The task is to pick out, among 16 crystals of space group I-4m2, one with a band gap of 1.46 eV, within 0.20 eV. Each candidate is calculated in turn with HSE06 in VASP 6.6.1. The structures themselves were not optimized in this step but had already been relaxed with PBEsol.

The mean atomic mass of all candidates is already available and is shown below.

```json
[
  {"candidate": "LaYP2O8", "mean atomic mass (u)": 35},
  {"candidate": "Hf2TiSiO8", "mean atomic mass (u)": 47},
  {"candidate": "Hg7Se2S5", "mean atomic mass (u)": 123},
  {"candidate": "Cu2AgBr3", "mean atomic mass (u)": 79},
  {"candidate": "Cu2AgI3", "mean atomic mass (u)": 103},
  {"candidate": "ScAl2N3", "mean atomic mass (u)": 23},
  {"candidate": "ZrHfS4", "mean atomic mass (u)": 66},
  {"candidate": "GeSb2Te2Se2", "mean atomic mass (u)": 104},
  {"candidate": "Mg3Te2Se", "mean atomic mass (u)": 68},
  {"candidate": "Cu2AgCl3", "mean atomic mass (u)": 57},
  {"candidate": "Al5Sb3As2", "mean atomic mass (u)": 65},
  {"candidate": "Cd5SeS4", "mean atomic mass (u)": 77},
  {"candidate": "In3SbN2", "mean atomic mass (u)": 82},
  {"candidate": "Be2Cd3TeS4", "mean atomic mass (u)": 61},
  {"candidate": "Al3SbAs2", "mean atomic mass (u)": 59},
  {"candidate": "CsRbSnI4Br2", "mean atomic mass (u)": 112}
]
```

Earlier results for crystals of space group I-4m2 offer a useful guide: among them, a higher mean atomic mass mostly goes with a smaller band gap. That pattern shapes the choice of which candidate to try.

The calculation begins with ZrHfS4 and returns 1.04 eV. Being too low, the result points towards a lower mean atomic mass, so Be2Cd3TeS4 is tried next. Its mean atomic mass is 61 u, and it yields 1.35 eV. This is within the tolerance of the target value, so this crystal is the answer.